Exercise: which of 12 crystals with the zinc-blende structure has a minimum direct gap of 2.9 eV, within 0.1 eV? The minimum direct gap is calculated with WC in Elk, one candidate at a time. Before these calculations, the structures had been relaxed with PBE. The mean atomic mass is known in advance for each crystal. Here are the values.

```
candidate  mean atomic mass (u)
BP                           21
LiCl                         21
SiGe                         50
AlP                          29
GaP                          50
AlAs                         51
PbTe                        167
ZnTe                         96
BSb                          66
CdTe                        120
HfGe                        126
GaN                          42
```

Earlier results for crystals with the zinc-blende structure show that those with a higher mean atomic mass mostly have a smaller minimum direct gap. We use this to choose the next candidate.

1. The search begins with PbTe, which gives 1.2 eV.
2. The result lies below the target. So we turn to CdTe, which has a lower mean atomic mass of 120 u. Its value is 0.5 eV.
3. The value for CdTe went away from the target. The mean atomic mass is clearly not the only factor. The search continues. We are too low. A crystal with a lower mean atomic mass should help. GaP has 50 u and gives 1.5 eV.
4. We are too low. A crystal with a lower mean atomic mass should help. BP has 21 u and gives 3.4 eV.
5. Fit a straight line to the last two results. The target then lies at a mean atomic mass of roughly 29 u. So we take AlP, whose mean atomic mass is 29 u. It gives 3.0 eV.

With 3.0 eV, AlP meets the target. The search is over after five runs.